At which biaxial strain in the (0001) plane does the maximum zone-centre phonon frequency without LO shift of Al5GaP6 (P31m) hit 434.40 cm⁻¹, within 2.00 cm⁻¹? We find out by running PBE calculations in the unnamed plane-wave code. The settings available for runs are -1.6, -0.8, 0, +0.8 and +1.6 %, and only those.

The first run, at 0 %, gives 426.92 cm⁻¹. Since the result is too low and a single run gives no direction, we add a run at -0.8 %, which gives 435.55 cm⁻¹. Good enough: it is inside the tolerance band around 434.40 cm⁻¹, so no further runs are needed. Exactly 434.40 cm⁻¹ would fall at about -0.693 %, going by interpolation between the runs.